Question: at which strain along [001] under uniaxial stress does the transverse strain of Al3Sb2As (Cmcm) reach 0.75 %, within 0.07 %? Calculations with r2SCAN in VASP 6.6.1 answer it. The calculations can be done at -2.4, -1.2, +1.2 and +2.4 % and at no other setting.

Start at +1.2 %. Result: -0.33 %.

Because a crystal that is stretched in one direction usually shrinks across it and the current value is too low, the next setting to try is -1.2 %. This yields 0.34 %.

From the last two runs, a straight line puts the target at about -2.7 %. At -2.4 % the value is 0.72 %.

The target was 0.75 %. This result is within the tolerance, so the search ends.